Sought: the biaxial strain in the (0001) plane that gives TiSn2Se2S4 (P-3m1) a mean nearest-neighbour distance of 2.5725 Å ± 0.0010 Å. Method: PET-MAD-S 1.6+D3(BJ). Program: UPET 0.3.1. Calculations are available only at -1.6, -0.8, 0, +0.8 and +1.6 %.

The search begins at −0.8 % with a result of 2.5505 Å. The result is too low. The next setting, 0 %, was taken on the side indicated by the fact that stretching a crystal usually moves its atoms apart. It gave 2.5577 Å. A straight line through the last two runs reaches the target at about +1.64 %. The nearest available setting is +1.6 %, which gives 2.5725 Å. This satisfies the tolerance for the target value 2.5725 Å, and the search ends after three runs.

Below, each run described above appears in the order it was made.

| strain (%) | mean nearest-neighbour distance (Å) |
|---|---|
| −0.8 | 2.5505 |
| 0 | 2.5577 |
| 1.6 | 2.5725 |